We sought the biaxial strain in the (0001) plane at which the mean nearest-neighbour distance of NbWTe2Se2 (P3m1) reaches 2.621 Å, within 0.001 Å, using PBE+D3(BJ) calculations in GPAW. Only the settings -3, -2, -1 and 0 % are accessible in the present set of runs.

Starting from 0 %, we obtain 2.627 Å.

At this stage the result was too high. It is known that stretching a crystal usually moves its atoms apart, so -2 % was chosen next, giving 2.616 Å.

A straight line through the last two runs reaches the target at about -1.1 %. The nearest available setting, -1 %, gives 2.621 Å.

No further settings were tried, as this value falls within the tolerance. The search thus required three runs.

A full record of the runs, kept in the order of execution, is given in the table below.

| strain (%) | mean nearest-neighbour distance (Å) |
|---|---|
| 0 | 2.627 |
| -2 | 2.616 |
| -1 | 2.621 |